## The net spin moment per atom across films that contain titanium and the search for a chosen value

Calculations with LDA in SIESTA are used to search 10 films that contain titanium for one whose net spin moment per atom comes to 0.13 μB, allowing a deviation of 0.01 μB, with one candidate calculated at a time. Structural relaxation had been performed earlier with PBE, and the resulting crystal structures were used as they were. Earlier calculations have already provided the density of states near the Fermi level for every candidate, and these values are collected below.

```json
[
  {"candidate": "TiTaO4(010)", "crystal structure": "Cmmm", "film": "3.4 Å", "DOS within 0.2 eV of the Fermi level (states/eV per atom)": 0.4},
  {"candidate": "TiFe2Mo(110)", "crystal structure": "P4/mmm", "film": "6.3 Å", "DOS within 0.2 eV of the Fermi level (states/eV per atom)": 0.9},
  {"candidate": "TiPtSi2(010)", "crystal structure": "–", "film": "7 Å, Ti at the surface", "DOS within 0.2 eV of the Fermi level (states/eV per atom)": 0.7},
  {"candidate": "Ti2Ta3W5(010)", "crystal structure": "–", "film": "12 Å, Ti at the surface", "DOS within 0.2 eV of the Fermi level (states/eV per atom)": 1.2},
  {"candidate": "TiWCN(11-20)", "crystal structure": "P3m1", "film": "8.7 Å", "DOS within 0.2 eV of the Fermi level (states/eV per atom)": 0.7},
  {"candidate": "TiRuO4(010)", "crystal structure": "Cmmm", "film": "10.0 Å", "DOS within 0.2 eV of the Fermi level (states/eV per atom)": 0.6},
  {"candidate": "TiAlFe2(110)", "crystal structure": "–", "film": "8 Å, Ti at the surface", "DOS within 0.2 eV of the Fermi level (states/eV per atom)": 1.1},
  {"candidate": "Ti2Nb4C3(10-10)", "crystal structure": "–", "film": "8 Å, Ti at the surface", "DOS within 0.2 eV of the Fermi level (states/eV per atom)": 1.0},
  {"candidate": "Ti2CrN3(110)", "crystal structure": "I4/mmm", "film": "6.3 Å", "DOS within 0.2 eV of the Fermi level (states/eV per atom)": 0.3},
  {"candidate": "TiVO4(100)", "crystal structure": "I-4m2", "film": "7.5 Å", "DOS within 0.2 eV of the Fermi level (states/eV per atom)": 0.5}
]
```

Earlier results for films that contain titanium show that those with a higher density of states near the Fermi level mostly have a smaller net spin moment per atom, and this trend guides the choice of candidates.

The first crystal calculated is TiPtSi2(010), which gives 0.00 μB. With the value too low, the next choice is TiTaO4(010), which has a lower density of states near the Fermi level of 0.4 states/eV per atom and gives 0.17 μB. A linear estimate from the two latest results gives a density of states near the Fermi level of about 0.5 states/eV per atom for the target, and TiVO4(100), which at 0.5 states/eV per atom comes nearest among the remaining crystals, gives 0.13 μB. This crystal thus meets the target of 0.13 μB, which concludes the search.